Matching a wanted mean nearest-neighbour distance within crystals that contain titanium

We search 15 crystals that contain titanium for a mean nearest-neighbour distance of 2.662 Å, within 0.030 Å, calculating one candidate at a time with MACE-MPA-0 in MACE 0.3.16.

The candidates and their known mean atomic masses are as follows.

```
candidate   structure  mean atomic mass (u)
YTiFe2Co2        Imm2                  61.1
ScTiO3            R3c                  28.2
Sr2HfTiO6        Amm2                  49.8
HfTiN2           C2/m                  63.6
LiTiTe2         P-3m1                  77.5
Ti3NbC4          R-3m                  35.6
Ti2SnPb3O9       Cmmm                  65.3
HfTiSi2          Pmmm                  70.6
Ti2Si3Ge         Amm2                  42.1
NaLiTi4O6       P-3m1                  26.4
Ti2SeS         Pmc2_1                  51.7
BaSr2Ti3O9       Cmmm                  40.0
ZrTiC2         P4/mmm                  40.8
Ti2Sn3O10     P-42_1m                  40.8
Ti2CN            Pmmm                  30.4
```

Previous work on crystals that contain titanium shows that their mean atomic masses and mean nearest-neighbour distances mostly increase together, which guides the selection. First comes Sr2HfTiO6, whose mean nearest-neighbour distance is 2.085 Å. The result is below the target. We turn to HfTiSi2, whose mean atomic mass is higher at 70.6 u, and obtain 2.684 Å. Its value matches the target of 2.662 Å within the tolerance, so this is the crystal the search looked for.